# Finding the biaxial strain in the (001) plane that gives LiZnAs (half-Heusler) a chosen lattice thermal conductivity at 300 K

Using PBEsol in VASP 6.6.1, we look for the biaxial strain in the (001) plane that brings the lattice thermal conductivity at 300 K of LiZnAs (half-Heusler) to 7.76 W/(m K), with a tolerance of 0.10 W/(m K). The available settings are limited to -3, -2, -1 and 0 %.

At 0 %, the first calculation yields 6.48 W/(m K). The value from the first run, made at one end of the range of settings, is too low. The remaining candidates all lie on one side of it. Taking −2 % next, we get 8.01 W/(m K). At −2 % we are on one side of the target and at 0 % on the other. A run at −1 %, between the two, gives 7.39 W/(m K). Between the neighbouring settings −2 % and −1 %, the results bracket the target of 7.76 W/(m K), but neither lies within the tolerance. So no available setting works here. The nearest is −2 %, giving 8.01 W/(m K), and a straight line between the two results suggests the target would be met at about −1.6 %.